Using PBEsol in VASP 6.6.1, we calculate the minimum direct gap of 12 crystals of three elements one by one until a value of 1.426 eV, within 0.100 eV, is found. As a starting point, earlier calculations supply the volume per atom of each candidate, summarised below.

```
candidate,structure,volume per atom (Å³)
SnSiO4,P-6m2,22.4
MgAl2O4,spinel,9.5
HfTi3O8,P2/m,10.8
Li2Ta4O11,R-3c,12.0
NaCu2Br3,Cmcm,25.1
NbInO4,P2/c,12.1
Sr2AsBr,R-3m,32.1
Ga7As3P4,R3m,21.2
BiPO4,Cmcm,13.3
Zn5Te2Se3,Imm2,24.5
AlGa4N5,R3m,11.2
RbKS3,Cmc2_1,27.5
```

To guide the choice, we rely on earlier results for crystals of three elements: in these, a larger volume per atom is mostly found together with a smaller minimum direct gap.

Our first calculation is for Sr2AsBr, and the result is 1.311 eV. To raise the value, the next candidate is RbKS3, with a smaller volume per atom, namely 27.5 Å³. Its result is 1.393 eV. The result agrees with the target within the tolerance, so the search ends with this crystal.